### Screening crystals of four elements for a given formation energy

I search 10 crystals of four elements for a formation energy of −2.723 eV/atom ± 0.080 eV/atom, calculating one candidate after another with PBEsol in VASP 6.6.1. Earlier calculations give the mean nearest-neighbour distance of each candidate:

```json
[
  {"candidate": "BaSrSb4O12 (P2/m)", "mean nearest-neighbour distance (Å)": 2.074},
  {"candidate": "Al2GaIn3Sb6 (Cm)", "mean nearest-neighbour distance (Å)": 2.700},
  {"candidate": "ZrHf3Al2C2 (P3m1)", "mean nearest-neighbour distance (Å)": 2.437},
  {"candidate": "InCu2Au2Sn (I4mm)", "mean nearest-neighbour distance (Å)": 2.672},
  {"candidate": "Al8Sb4As3P (C2)", "mean nearest-neighbour distance (Å)": 2.492},
  {"candidate": "K3Ca2SbO6 (Fddd)", "mean nearest-neighbour distance (Å)": 2.244},
  {"candidate": "GaCu2AgSe4 (I-42m)", "mean nearest-neighbour distance (Å)": 2.395},
  {"candidate": "Mg4ZrSnO8 (P2/m)", "mean nearest-neighbour distance (Å)": 2.036},
  {"candidate": "Ti2TaAl2W3 (C2)", "mean nearest-neighbour distance (Å)": 2.555},
  {"candidate": "AlGaIn2As4 (P-42m)", "mean nearest-neighbour distance (Å)": 2.512}
]
```

Within crystals of four elements, earlier results link a larger mean nearest-neighbour distance to a higher formation energy in most cases. I let this steer the search.

My first run is for GaCu2AgSe4. The formation energy is −0.250 eV/atom. That is too high, so I turn to a crystal with a smaller mean nearest-neighbour distance: Mg4ZrSnO8, at 2.036 Å. It gives −2.690 eV/atom. This crystal fits the requirement. Search complete.